We want the share of Ni replaced by Co at which the mean nearest-neighbour distance of Ni3Sn2S2 (R-3m) comes to 2.3147 Å, give or take 0.0020 Å, and we are finding it with PBEsol in VASP 6.6.1. Only 0, 33.3, 66.7 and 100 % are open to us as settings for the runs.

At 100 %, the starting point, the result is 2.2822 Å.

A value that is too low from the very end of the range narrows things down to one side. Our next run therefore used 33.3 %, and it returned 2.3037 Å.

The last step helped but did not reach the target, so we continued to 0 %. The result is 2.3152 Å.

That is within the tolerance, so the search ends here after three runs.

For exactly 2.3147 Å, interpolation between the runs gives a setting of about 1.4 %.

The runs above are summed up in the table that follows, in the order we ran them.

| share replaced (%) | mean nearest-neighbour distance (Å) |
|---|---|
| 100 | 2.2822 |
| 33.3 | 2.3037 |
| 0 | 2.3152 |